Searching among crystals that contain zirconium for a chosen transverse speed of sound

This section searches 11 crystals that contain zirconium for one with a transverse speed of sound of 4.83 km/s, to within 0.09 km/s. Candidates are calculated one at a time with PBEsol in VASP.

Each candidate's mean atomic mass is known from the outset and is listed below.

| candidate | structure | mean atomic mass (u) |
|---|---|---|
| Zr2BC | P4/mmm | 51.3 |
| BaSrZr2O6 | Amm2 | 50.3 |
| ZrWC | P3m1 | 95.7 |
| MgZrN2 | R-3m | 35.9 |
| MgZr3 | Cu3Au type | 74.5 |
| MgZrAlIr | F-43m | 83.7 |
| ZrNb2MoN4 | P-3m1 | 53.6 |
| NaLaZr2O6 | P4/mmm | 44.0 |
| ZrHf2B6 | R-3m | 57.0 |
| ZrCrN2 | P4/mmm | 42.8 |
| Ba2ZrHfO6 | Fm-3m | 64.0 |

The choice was guided by a trend seen in earlier results for crystals that contain zirconium, namely that a higher mean atomic mass mostly comes with a lower transverse speed of sound.

1. For ZrWC, the first candidate, the transverse speed of sound is 2.47 km/s.
2. This is too low, so a crystal with a lower mean atomic mass is tried next: BaSrZr2O6, whose mean atomic mass is 50.3 u. It gives 3.83 km/s.
3. With the result too low, MgZrN2 is chosen next for its lower mean atomic mass of 35.9 u. It gives 4.99 km/s.
4. By a linear estimate from the last two runs, the target lies at a mean atomic mass of about 37.9 u. The calculation for the nearest remaining candidate, ZrCrN2 with 42.8 u, gives 4.80 km/s.

Since this lies within the tolerance, the crystal in question is the one sought, and the search stops after four runs.